Using UPET with PET-MAD-S 1.6, the Young's modulus is calculated for one candidate at a time, to find which of 15 crystals that contain titanium has a value of 85.4 GPa, within 10.0 GPa. The table below lists the formation energy of each candidate, taken from earlier calculations.

| candidate | structure | formation energy (eV/atom) |
|---|---|---|
| Ti4Al3 | P6/mmm | -0.39 |
| TiVMoSi6 | P2 | -0.47 |
| TiNb3 | P4/mmm | 0.03 |
| TiNbMo2Si4 | Pmm2 | -0.30 |
| Zr2TiZn | P4/mmm | -0.12 |
| Ti2AlAg | P3m1 | -0.05 |
| Zr2TiAl | P4/mmm | -0.19 |
| TiTa2VSi8 | Cm | -0.38 |
| ZrTi2VSi8 | Amm2 | -0.49 |
| HfTiSiC | Pmc2_1 | -0.44 |
| TiGe | P6_3/mmc | -0.16 |
| HfTi2TaSi8 | Pm | -0.50 |
| Cs2TiWCl6 | P-3m1 | -1.53 |
| ZrTiH2 | Pm | -0.41 |
| TiAlN2 | R3m | -1.51 |

For crystals that contain titanium, previous calculations suggest that a higher formation energy usually goes together with a smaller value of the Young's modulus. The search made use of this trend.

The first candidate is HfTi2TaSi8, and its Young's modulus comes out as 237.1 GPa. This is too high, so the next candidate has a higher formation energy: TiNb3, with 0.03 eV/atom. It gives 37.1 GPa. The last two results give a straight line. The target lies at a formation energy of about -0.10 eV/atom. Of the candidates left, Zr2TiZn is closest (-0.12 eV/atom). It gives 69.4 GPa. A linear estimate points to a formation energy of about -0.19 eV/atom. Among the remaining crystals, Zr2TiAl is closest (-0.19 eV/atom). For it, 83.0 GPa is found. With this value inside the tolerance, this crystal is the one that was looked for.